### Lattice parameter a of Ba3Zr2SnO9 (Cmmm) as a function of share of Ba replaced by Sr

This section describes a search for the share of Ba replaced by Sr that brings the lattice parameter a of Ba3Zr2SnO9 (Cmmm) to 5.9230 Å, within 0.0040 Å. All runs use PBE in the unnamed plane-wave code. Runs can be carried out at 0, 33.3, 66.7 and 100 % only.

The first run, at 100 %, gives 5.8598 Å.

At the extreme setting used first, the computed value is too low. The remaining settings lie on a single side, and 66.7 % is taken next. It gives 5.8865 Å.

From the last two points, a linear estimate puts the target at roughly 21 %. Using 33.3 %, the nearest available setting, the calculation gives 5.9210 Å.

The deviation from 5.9230 Å is within the tolerance. The search is therefore complete after three runs.